At which pressure does the lattice parameter c of Mo4SeS7 (P3m1) reach 24.164 Å, within 0.060 Å? This is answered by calculations with PBE+D3(BJ) in VASP 6.6.1. Calculations are available only at the following settings: 0, 1, 2, 3 and 4 GPa.

Run 1 is made at 2 GPa. It gives 23.766 Å.

So far the result is too low. It is known that pressure usually shortens the lattice parameters. The search therefore continues with 0 GPa, and the calculation returns 24.304 Å.

The target lies between the results at 0 GPa and 2 GPa, so the next run is at 1 GPa, between the two. It gives 24.003 Å.

The search ends without a match. Between 0 GPa and 1 GPa there is no further setting, and the target of 24.164 Å lies between their results. Neither is close enough. The nearer result belongs to 0 GPa, namely 24.304 Å. Interpolating linearly, the target would be reached at about 0.5 GPa.

Each run mentioned above appears once in the table below, in the order of execution.

| pressure (GPa) | c (Å) |
|---|---|
| 2 | 23.766 |
| 0 | 24.304 |
| 1 | 24.003 |